Among crystals that contain sulfur, a crystal with the wanted band gap

Which of these 9 crystals that contain sulfur has a band gap of 1.165 eV, to within 0.100 eV? We work through them one at a time with mBJ in VASP 6.6.1. Before these calculations, all structures had been relaxed with PBE. Below is the mean atomic mass of each candidate, known before the search starts.

| candidate | mean atomic mass (u) |
|---|---|
| Mg2ZnCdS4 (I-42m) | 44.3 |
| Sc2GeTe3S (Imm2) | 82.5 |
| CdSn2S3 (P-3m1) | 74.3 |
| CrAgSeS (R3m) | 67.7 |
| GeSb2S4 (I-4m2) | 63.5 |
| NaCrSeS (R3m) | 46.5 |
| Ga2TeS (Ima2) | 74.8 |
| SnPb3S4 (Cmmm) | 108.6 |
| Zn3SeS2 (P3m1) | 56.5 |

Earlier results for crystals that contain sulfur show that those with a higher mean atomic mass mostly have a smaller band gap. We use this to guide the choice among the candidates.

1. Our first calculation is for Sc2GeTe3S: 0.439 eV.
2. The result is below the target. We move to a lower mean atomic mass and pick CdSn2S3 (74.3 u), which gives 0.800 eV.
3. Drawing a straight line through the last two points, we expect the target near a mean atomic mass of 66.0 u. So we take CrAgSeS (67.7 u) and get 1.203 eV.

That meets the target of 1.165 eV within the tolerance, and the search stops here.